Calculations with HSE06 in VASP are used to locate the biaxial strain in the (0001) plane at which Sc3AlGa2N6 (P3m1) has a minimum direct gap of 3.60 eV, within 0.03 eV. The crystal structures used in these calculations had previously been relaxed with PBE. Calculations are available only at -1.5, 0, +1.5 and +3 %.

At 0 %, the starting point, the value is 3.72 eV. The value exceeds the target, but one run alone does not reveal the direction to go. A second run at +3 % gives 3.27 eV. A linear estimate from the last two runs places the target near +0.8 %. The closest setting that can be used is +1.5 %, and it yields 3.59 eV. This satisfies the tolerance around the target 3.60 eV, and the search concludes after three runs.